For Sn2SeS (Pmc2_1), the number of layers is sought at which a mean nearest-neighbour distance of 2.6777 Å is obtained, with a tolerance of 0.0020 Å. All runs were carried out with rev-vdW-DF2 in VASP 6.6.1. Only the settings 1, 2, 3 and 4 layers could be sampled in the runs.

The initial run is performed at 4 layers and gives 2.6883 Å. A value that was too high was obtained at the extreme setting used first, so that only one side of the range was left to be searched. The calculation with 3 layers gave 2.6845 Å. The change moved the result towards the target without reaching it, so the setting is advanced further to 2 layers. This gives 2.6776 Å. The result therefore agrees with the target of 2.6777 Å within the tolerance, so no further runs were made. In total, three runs were required.